The task is to find, among 15 crystals of three elements, one whose formation energy equals -2.03 eV/atom to within 0.04 eV/atom. Candidates are calculated one after another with PBEsol, using GPAW 26.7.0.

Earlier calculations provide the mean nearest-neighbour distance of each candidate, as listed below.

```
candidate     structure  mean nearest-neighbour distance (Å)
SnSiO4             P321                                1.751
LiTaRu2         Heusler                                2.620
AlGaSe3            Imma                                2.445
TiCo8Mo3          P-4m2                                2.433
Ti2NbAl3          P-3m1                                2.667
Ag2AuSn            Ama2                                2.900
MgCdS2           P4/mmm                                2.652
AlGaCu     half-Heusler                                2.482
Cr2MoB12           Immm                                1.823
InAu4P            F-43m                                2.887
GaInS2           Pmn2_1                                2.432
Cu2PtRh            C2/m                                2.616
HfAl8Co4         I4/mmm                                2.506
LiZnP      half-Heusler                                2.462
HfTa2C3            Cmcm                                2.226
```

Earlier results for crystals of three elements show that those with a larger mean nearest-neighbour distance mostly also have a higher formation energy, and this guides the choice among the candidates.

For GaInS2, the first crystal examined, the result is -0.57 eV/atom. With the value above the target, SnSiO4 is chosen for its smaller mean nearest-neighbour distance of 1.751 Å. Its result is -2.02 eV/atom. This crystal is therefore the one sought, and the search ends here.